# Adjusting strain along the line at right angles to a shortest lattice vector under uniaxial stress to reach a target electron affinity in CrSBr (single layer)

Calculations with WC in PySCF are used to find at which strain along the line at right angles to a shortest lattice vector under uniaxial stress the electron affinity of CrSBr (single layer) equals 5.283 eV, within 0.020 eV. All structures used here had previously been relaxed with r2SCAN. Calculations are available only at -2.4, -1.2, 0, +1.2 and +2.4 %.

A first run at 0 % yields 5.447 eV. The result lies above the target. Since one run cannot show the direction, a second one is made at +2.4 %. It yields 5.606 eV. A straight line through the last two runs reaches the target at about -2.5 %. The nearest available setting is -2.4 %, which gives 5.291 eV. The target is reached within the tolerance, and the search finishes here.

Each of the runs described so far appears in the table below, in the order in which it was carried out.

| strain (%) | electron affinity (eV) |
|---|---|
| 0 | 5.447 |
| 2.4 | 5.606 |
| -2.4 | 5.291 |